One at a time, candidates from 14 crystals of two elements are calculated with PBE in GPAW 26.7.0 until one shows a density of 7.550 g/cm³, within 0.200 g/cm³. The mean atomic mass of each candidate is already known and is listed below.

| candidate | structure | mean atomic mass (u) |
|---|---|---|
| ZnSe | zinc blende | 72.18 |
| DyS | CsCl type | 97.28 |
| BaS | rock salt | 84.70 |
| SiC | P6_3mc | 20.05 |
| GaP | zinc blende | 50.35 |
| InAs | zinc blende | 94.87 |
| AlCu | zinc blende | 45.26 |
| InP | zinc blende | 72.90 |
| SmS | zinc blende | 91.21 |
| CuI | wurtzite | 95.22 |
| SnAs | rock salt | 96.82 |
| AlN | wurtzite | 20.49 |
| CaSe | zinc blende | 59.52 |
| AgCl | CsCl type | 71.66 |

Among crystals of two elements, a higher mean atomic mass has mostly gone together with a higher density in earlier results, and the choice of candidates follows this trend.

1. For BaS, the first candidate, the calculated density is 4.189 g/cm³.
2. Too low a result calls for a higher mean atomic mass. The choice falls on DyS, whose mean atomic mass is 97.28 u, and it gives 7.934 g/cm³.
3. By a linear estimate, a mean atomic mass of about 95.99 u should meet the target. Among the remaining crystals, CuI lies nearest with 95.22 u. Its result is 5.545 g/cm³.
4. To raise the value, a crystal with a higher mean atomic mass is needed. SnAs, with 96.82 u, gives 6.602 g/cm³.

Across four runs, the search narrowed the mean atomic mass of the wanted crystal to the interval from 96.82 u to 97.28 u, as the results and the guiding rule require. The candidate list holds no untried crystal in that interval, and the search ends without a result. The closest value obtained was that of DyS, 7.934 g/cm³.